Tuning the band gap of La2ScAlO6 (C2/m) by biaxial strain in the (100) plane

I look for the biaxial strain in the (100) plane that gives La2ScAlO6 (C2/m) a band gap of 3.724 eV, within 0.030 eV. Method: LDA, run in Quantum ESPRESSO. I can only run the calculation at -1.5, 0, +1.5 and +3 %.

I start at 0 %. It gives 3.976 eV. That is above the target. I cannot yet tell the direction, so I run -1.5 % as well. Result: 4.169 eV. Drawing a straight line through the last two results, I expect the target at about +2.0 %. At +1.5 %, the nearest setting, the result is 3.811 eV. Right direction, but not far enough. I go on to +3 %. It gives 3.668 eV. Neither +1.5 % nor +3 % is within the tolerance, although the target falls between their results. Closest: +3 %, giving 3.668 eV. Linear interpolation puts 3.724 eV at about +2.4 %.